Question: at what biaxial strain in the (001) plane is the in-plane stress of Al3NiAg2 (P4/mmm) equal to 0.35 GPa, within 0.09 GPa? Method: PBE calculations with VASP. Keep in mind that runs can be done at -1.5, -0.75, +0.75 and +1.5 % and nowhere in between.

At +1.5 %, the first result is 1.02 GPa.

So far the result is too high. We know that more stretching needs more tensile stress, so we move to +0.75 % and get 0.34 GPa.

That is close enough to 0.35 GPa, so we stop.